**The biaxial strain in the (001) plane needed for a chosen mean nearest-neighbour distance in Pd4Mo (I4/m)**

The question is at which biaxial strain in the (001) plane the mean nearest-neighbour distance of Pd4Mo (I4/m) reaches 2.7386 Å, within 0.0008 Å. We answer it with MEAM calculations in LAMMPS 22 Jul 2025. Only 0, +1, +2 and +3 % are possible settings for a run here.

The first calculation is at 0 %, and it gives 2.7487 Å. The first run used an end of the available range and gave a value above the target. Only settings on one side remain, so +2 % is run next. It gives 2.7382 Å. This is close enough to 2.7386 Å, within the tolerance. The search ends after two runs.